### Which of the crystals of four elements has the minimum direct gap we want

Here we have 12 crystals of four elements, and we want the one whose minimum direct gap is 2.91 eV, within 0.20 eV. We'll compute minimum direct gap candidate by candidate with SCAN in GPAW. For the structures, we started from ones relaxed with r2SCAN. Here's the mean atomic mass of each candidate, which we already know:

| candidate | structure | mean atomic mass (u) |
|---|---|---|
| BaCaZr2O6 | I-42m | 45.59 |
| YScIn2N4 | P4mm | 52.44 |
| HfTiPb2O6 | Fm-3m | 73.68 |
| SiGeN2O | Cc | 28.95 |
| FeSbO2F2 | C2/c | 41.27 |
| TiSiN2O | Cc | 23.99 |
| ZnInNO | Pmc2_1 | 52.55 |
| K2GaBO4 | F-43m | 27.84 |
| Zn2BeTeSe2 | P3m1 | 70.89 |
| ScAl2B5N8 | Cm | 16.56 |
| ScTaPb2O6 | P4/mmm | 73.63 |
| Ge6Te3Se2S | C2/m | 84.05 |

So to pick the next candidate, we lean on what earlier results show for crystals of four elements: those with a higher mean atomic mass mostly have a smaller minimum direct gap. Starting with ScTaPb2O6, the result is 2.47 eV. This is too low. A crystal with a lower mean atomic mass is next. This is Zn2BeTeSe2, with a mean atomic mass of 70.89 u. It gives 1.78 eV. So Zn2BeTeSe2 took us further from the target, even though mean atomic mass said otherwise. Mean atomic mass is only a rough guide, and the search continues. Since the result is below the target, we pick ZnInNO with its lower mean atomic mass of 52.55 u. That gives 0.42 eV. So ZnInNO took us further from the target, even though mean atomic mass said otherwise. Mean atomic mass is only a rough guide, and the search continues. Since the result is below the target, we pick ScAl2B5N8 with its lower mean atomic mass of 16.56 u. That gives 3.21 eV. A straight line through the last two results puts the target at a mean atomic mass of about 20.43 u. The closest remaining candidate is TiSiN2O, at 23.99 u, and it gives 2.84 eV. That's within the tolerance of the target, so we have found our crystal.